Which of 11 crystals of space group P-42_1m has a formation energy of −0.823 eV/atom, within 0.090 eV/atom? We calculated the formation energy with PBEsol in GPAW, one candidate at a time.

For each candidate, the volume per atom is known from earlier calculations, as shown in the following table.

| candidate | volume per atom (Å³) |
|---|---|
| TaAlO4 | 10.635 |
| BaTe2S | 31.560 |
| WO3 | 13.913 |
| NbAlO4 | 10.545 |
| SiGeO4 | 8.699 |
| HfTaO4 | 12.159 |
| VAlO4 | 9.652 |
| ZrHfO4 | 12.590 |
| AlBiO4 | 11.427 |
| YAgTe2 | 27.999 |
| Cu3Se2 | 16.959 |

Earlier results for crystals of space group P-42_1m show that those with a larger volume per atom mostly have a higher formation energy. We used this to guide the choice. The first candidate is HfTaO4. Its formation energy is −3.008 eV/atom. To raise the result, we chose YAgTe2, whose volume per atom is larger (27.999 Å³). This gives −0.913 eV/atom. The result is within the tolerance, so the search ends with this crystal after two runs.